## A screen of crystals of space group Cm by estimated Vickers hardness

Which of 9 crystals of space group Cm has an estimated Vickers hardness of 5.7 GPa, within 0.1 GPa? The estimated Vickers hardness is calculated with PET-OMat-S in UPET, one candidate at a time.

Values of the volume per atom for all candidates, known from earlier calculations, are given here.

| candidate | volume per atom (Å³) |
|---|---|
| Si4SnC5 | 11.495 |
| In4As2PN | 24.945 |
| Si3Ge3Sn2C2 | 19.118 |
| AlGa2In2As5 | 25.943 |
| Si6Ge3Sn2C | 21.435 |
| Ge4SnC | 21.557 |
| Ga6SbAs5 | 24.833 |
| Al6SbAs5 | 24.573 |
| In6SbAs5 | 30.788 |

To choose among the candidates, we use what earlier results for crystals of space group Cm show: a larger volume per atom mostly comes with a lower estimated Vickers hardness. The search starts with Si4SnC5, which gives 23.1 GPa. That is too high, so the next candidate has a larger volume per atom: AlGa2In2As5, with 25.943 Å³. It gives 4.8 GPa. A linear estimate through the last two results gives a volume per atom of about 25.232 Å³. Next is In4As2PN, with 24.945 Å³, the closest among the remaining candidates. The result is 4.4 GPa. This is a step in the wrong direction. For In4As2PN the volume per atom did not predict the result well, which shows that other factors matter too. The search goes on. Since the result lies below the target, we turn to a crystal with a smaller volume per atom. This is Al6SbAs5, at 24.573 Å³, and it gives 5.7 GPa. The search ends with this crystal, after four runs.